This brief looks for the biaxial strain in the (100) plane at which Ba2ZrTiO6 (P4/mmm) has a mean nearest-neighbour distance of 2.2070 Å, to within 0.0020 Å. The calculations use PET-OMat-S and are run with UPET. For reference, the available settings are -2.4, -1.6, -0.8 and 0 %, and no others.

We begin at -1.6 %, which gives 2.1844 Å. The value so far is too low. Since stretching a crystal usually moves its atoms apart, the next run moves to -0.8 %, which gives 2.1954 Å. From the last two runs, a linear estimate gives roughly +0.04 %. The next run is at 0 %, the nearest available setting, with a result of 2.2064 Å. With 2.2064 Å at 0 %, the target is met.

All runs described so far appear in the following table, in the order they were carried out.

\begin{tabular}{lr}
\hline
strain (\%) & mean nearest-neighbour distance (Å) \\
\hline
-1.6 & 2.1844 \\
-0.8 & 2.1954 \\
0 & 2.2064 \\
\hline
\end{tabular}